**Which of the films with (010) faces that contain molybdenum has the surface energy we want**

We look for a crystal with a surface energy of 2.694 J/m², within 0.070 J/m², among 13 films with (010) faces that contain molybdenum, calculating one candidate after another with PBEsol in the unnamed code.

Previous calculations supply the mean nearest-neighbour distance of all the candidates, gathered in the table below.

| candidate | crystal structure | film | mean nearest-neighbour distance (Å) |
|---|---|---|---|
| TiNi2Pt2Mo(010) | Cm | 8.2 Å | 2.5058 |
| W2MoSi5Ge(010) | Cm | 9.1 Å | 2.5306 |
| W4Mo(010) | Fmmm | 4.5 Å | 2.5718 |
| Ba3MoO6(010) | C2/m | 6.0 Å | 2.1015 |
| Ta2NbWMo2(010) | Cmm2 | 4.6 Å | 2.6429 |
| MoAs2(010) | C2/m | 6.6 Å | 2.5325 |
| Ta3WMo2(010) | Amm2 | 4.8 Å | 2.5428 |
| WMo4C5(010) | Amm2 | 21.7 Å | 2.1539 |
| W3Mo(010) | Cmmm | 4.5 Å | 2.5826 |
| WMoSi3Ge(010) | Amm2 | 6.8 Å | 2.5419 |
| TiMo3N2(010) | Imm2 | 4.2 Å | 2.0719 |
| Ta2Mo2AsP3(010) | Cm | 8.3 Å | 2.4412 |
| CrW2MoN4(010) | Cm | 5.7 Å | 2.0147 |

Looking at earlier results for films with (010) faces that contain molybdenum, a larger mean nearest-neighbour distance generally comes with a higher surface energy. This trend, limited to films with (010) faces that contain molybdenum, shapes the search.

Beginning with W3Mo(010), we obtain a surface energy of 3.323 J/m².

Since the value is above the target, a crystal with a smaller mean nearest-neighbour distance comes next. Ta2Mo2AsP3(010), whose mean nearest-neighbour distance is 2.4412 Å, yields 2.649 J/m².

That settles it: this is the crystal that meets the target of 2.694 J/m².